Determination of the strain along [100] under uniaxial stress required for a given volume per atom of Re2W2TeSe7 (Pm)

This section determines, by calculation with PBE+D3(BJ) in VASP 6.6.1, the strain along [100] under uniaxial stress that gives Re2W2TeSe7 (Pm) a volume per atom of 20.52 Å³ to within 0.02 Å³. At settings other than -1.5, 0, +1.5 and +3 %, no runs could be done.

Starting at 0 %, one obtains 20.36 Å³. The current result is too low, and stretching a crystal usually gives it more volume. This fixes the side on which the next setting is chosen. At +1.5 % the calculation gives 20.52 Å³. The deviation from the target is now within the tolerance, and the search is concluded.